Minimum direct gap among crystals of space group Amm2

This entry searches 10 crystals of space group Amm2 for a minimum direct gap of 1.08 eV, allowing a deviation of 0.10 eV. Each candidate is calculated separately with PBE+D3(BJ) in GPAW 26.7.0. These calculations start from structures that had been relaxed with PBEsol. The mean atomic mass is already known for each candidate and is listed below:

```
candidate   mean atomic mass (u)
MgZn2CdSe4                    73
Ga4SiSnO10                    37
MgZn3O4                       36
CsPbBr3                      116
GaIn3As2P2                    78
Li8SiGeO8                     16
Al4SiSnO10                    26
MgZnCd2Se4                    79
MgZn2CdO4                     41
In4SiSnO10                    48
```

Among crystals of space group Amm2, a higher mean atomic mass has generally gone together with a smaller minimum direct gap in earlier results, and the search makes use of this.

For Ga4SiSnO10, the first candidate, the calculation yields 2.71 eV. A higher mean atomic mass is called for, as the last value was too high. For MgZn2CdSe4, with a mean atomic mass of 73 u, the calculation gives 1.31 eV. Drawing a straight line through the last two points, one expects the target at a mean atomic mass of roughly 79 u. MgZnCd2Se4, with 79 u, lies nearest to this and yields 1.09 eV. Since this result is within the tolerance, the crystal in question is the one looked for.